How thickness of a film with (11-20) faces controls the electron affinity of MgHgSe2 (R3m)

At what thickness of a film with (11-20) faces does the electron affinity of MgHgSe2 (R3m) reach 4.434 eV, within 0.030 eV? Calculations with r2SCAN in VASP answer this. The choice of settings is fixed. Calculations can be done at 4.3, 6.4, 8.6 and 10.7 Å, and at no other values.

The search begins at 8.6 Å, with a result of 4.327 eV.

The result is too low. One run says nothing about direction. So 10.7 Å is tried. The result is 4.445 eV. The result matches 4.434 eV within the tolerance. We stop here.